Adjustment of strain along [110] under uniaxial stress to reach the required mean nearest-neighbour distance of MgH2 (rutile)

The objective was a mean nearest-neighbour distance of 1.9306 Å (tolerance 0.0009 Å) for MgH2 (rutile), adjusted through the strain along [110] under uniaxial stress. Runs were done in Quantum ESPRESSO with PBEsol. The available runs covered -1, -0.5, 0, +0.5 and +1 %, and nothing in between or beyond.

The starting point was 0 %. The result was 1.9255 Å.
The last result was too low. The next setting, +0.5 %, was chosen on the side indicated by the fact that stretching a crystal usually moves its atoms apart. It gave 1.9301 Å.
The result met the target of 1.9306 Å within the tolerance, so no further runs were made.